# A crystal with the wanted ionisation energy among films with (110) faces

Which of the 8 films with (110) faces has an ionisation energy of 5.22 eV, give or take 0.10 eV? I checked one candidate at a time with WC calculations in GPAW. These calculations start from structures that had already been relaxed with r2SCAN.

Here is the band gap for each candidate, taken from earlier calculations:

```
candidate	crystal structure	film	band gap (eV)
BeS(110)	zinc blende	5.2 Å	3.911
Mg2Si(110)	antifluorite	4.5 Å	0.587
LiSi2N3(110)	Cmc2_1	4.6 Å	3.296
ZrSiO4(110)	I4_1/amd	9.4 Å	4.188
GaAs(110)	zinc blende	6.0 Å	0.252
ZnSnAs2(110)	I-42d	4.1 Å	0.903
ScAsO4(110)	I4_1/amd	9.5 Å	3.486
BeSiAs2(110)	I-42d	3.8 Å	1.280
```

To choose, I relied on what earlier results show for films with (110) faces: where the band gap is larger, the ionisation energy is mostly higher too. Starting with BeSiAs2(110), I got an ionisation energy of 5.64 eV. With the result too high, ZnSnAs2(110) came next because of its smaller band gap (0.903 eV). It gave 5.15 eV. That puts it within the tolerance, so I stopped the search with this crystal.